We searched 13 films that contain tin for a surface energy of 0.798 J/m² (within 0.040 J/m²). The surface energy of each candidate was computed in turn with PBEsol in VASP 6.6.1.

The mean nearest-neighbour distance of each candidate is known from earlier calculations and is listed below.

```
candidate	crystal structure	film	mean nearest-neighbour distance (Å)
PtSn(11-20)	NiAs type	4.1 Å	2.69
SiSnC(11-20)	P3m1	3.6 Å	2.01
Cs2SnCl6(110)	Fm-3m	11.0 Å	2.69
SnPbSe2(11-20)	R-3m	8.5 Å	2.79
PdSn4(110)	Ccce	8.4 Å	2.69
NaSn2(100)	Fmmm	7.0 Å	3.13
LaSn3(111)	Cu3Au type	10.9 Å	3.21
Mg2Sn(111)	antifluorite	7.8 Å	2.86
CdSnSb2(11-20)	P3m1	4.6 Å	2.74
SnP3(10-11)	R-3m	10.9 Å	2.33
ZnIrRuSn(110)	P4mm	6.6 Å	2.61
Ni2AgSn(110)	Heusler	6.5 Å	2.58
Sr2TiSnO6(100)	I4/m	11.2 Å	2.05
```

For films that contain tin, earlier results indicate that the surface energy is mostly lower where the mean nearest-neighbour distance is larger. We rely on this when choosing candidates.

The search starts with SnPbSe2(11-20), which gives 0.329 J/m². The value lies below the target, so we move to SnP3(10-11), whose smaller mean nearest-neighbour distance of 2.33 Å should help. It gives 0.420 J/m². Since the value is too low, the next candidate should have a smaller mean nearest-neighbour distance. We chose Sr2TiSnO6(100), with 2.05 Å, and found 1.133 J/m². At this point the search ends without a match. Going by the results so far and the rule that guided the search, the crystal we are looking for should have a mean nearest-neighbour distance between 2.05 Å and 2.33 Å, yet none of the untried candidates falls in that range. The closest we came was Sr2TiSnO6(100), with 1.133 J/m².